# Which biaxial strain in the (100) plane gives RbK5S6 (Amm2) the mean nearest-neighbour distance we want

Here's the question. At what biaxial strain in the (100) plane does the mean nearest-neighbour distance of RbK5S6 (Amm2) reach 2.661 Å, within 0.002 Å? We answer it with r2SCAN+D4 calculations in the unnamed code. We can't pick any setting we like. We can run at -4.5, -3, -1.5 and 0 %, and only there.

First run: −3 %. Result: 2.637 Å.

So far the value is too low. We know that stretching a crystal usually moves its atoms apart. So the next setting is −1.5 %. It gives 2.648 Å.

The straight line through the last two results reaches the target near +0.3 %. So next is 0 %, the closest we have. That gives 2.660 Å.

That is inside the tolerance. We end the search after three runs.